Selection by density of states near the Fermi level among crystals of space group P4/mmm

Which of 10 crystals of space group P4/mmm has a density of states near the Fermi level of 0.65 states/eV per atom, within 0.03 states/eV per atom? To answer this, the density of states near the Fermi level is computed for each candidate in turn, with LDA in Quantum ESPRESSO 7.5. Structural relaxation preceded these calculations and was performed with PBEsol.

Known values of the mean atomic mass for all candidates are given in the table.

| candidate | mean atomic mass (u) |
|---|---|
| Sr2HfNbO6 | 54 |
| Mn3Zn5Ag2 | 71 |
| Al2NiRu | 53 |
| CoNi | 59 |
| Mn3Cu5Ag2 | 70 |
| NbCo2Rh | 78 |
| Zr2PC | 56 |
| CoRu7 | 96 |
| Pt2SiGe | 123 |
| TaCo7 | 74 |

The choice was guided by a trend found in earlier results for crystals of space group P4/mmm: where the mean atomic mass is higher, the density of states near the Fermi level is mostly higher as well. The first calculation, for Zr2PC, yields a density of states near the Fermi level of 0.33 states/eV per atom. The result lies below the target, so NbCo2Rh, whose mean atomic mass is higher at 78 u, is calculated next. It yields 0.84 states/eV per atom. By a straight line through the last two points, the target corresponds to a mean atomic mass of about 70 u. Mn3Cu5Ag2, with 70 u, is the closest of the remaining crystals and gives 0.66 states/eV per atom. As the result lies within the tolerance, the search ended with this crystal.